Using CP2K 2026.2 at the LDA level, we calculate the mean nearest-neighbour distance of 12 crystals of space group Cmcm one at a time until a value of 1.920 Å, within 0.040 Å, is found.

The mean atomic mass, already known for every candidate, is listed below.

```
candidate  mean atomic mass (u)
CaSO4                     22.69
GeH4                      15.33
TiAl2O5                   22.73
B2SbP3                    39.38
VCrO4                     27.82
Al2O3                     20.39
AlB2P3                    23.59
SiH4                       6.42
C                         12.01
SnH4                      24.55
CrAsO4                    31.82
MnHSe2                    53.47
```

Previous results for crystals of space group Cmcm reveal a positive correlation: those with a higher mean atomic mass mostly exhibit a larger mean nearest-neighbour distance. This informs the order of evaluation.

VCrO4 is calculated first and gives 1.738 Å. The result is below the target, so CrAsO4, with a higher mean atomic mass of 31.82 u, is calculated next and gives 1.736 Å. The calculation for CrAsO4 runs against the rule of thumb, moving away from the target, so the mean atomic mass cannot be the only guide. We continue with the remaining candidates. Since the result lies below the target, the next candidate should have a higher mean atomic mass. The choice is B2SbP3 (39.38 u), giving 1.955 Å. The target is reproduced within the tolerance, and this crystal is accordingly selected.